Problem: find the share of Mg replaced by Zn for which the band gap of MgSiN2 (Pna2_1) equals 3.36 eV within a tolerance of 0.04 eV. Calculations use PBE in Quantum ESPRESSO 7.5. Consider only 0, 25, 50, 75 and 100 %, since runs at any other setting are not possible here.

Start with 100 %. The result is 3.23 eV. At the outermost setting the value is too low. The remaining candidates all lie on one side, and the next is 50 %. This run gives 3.38 eV.

The tolerance is satisfied, and the search is complete. An interpolation between the calculated points places an exact 3.36 eV at roughly 56.7 %.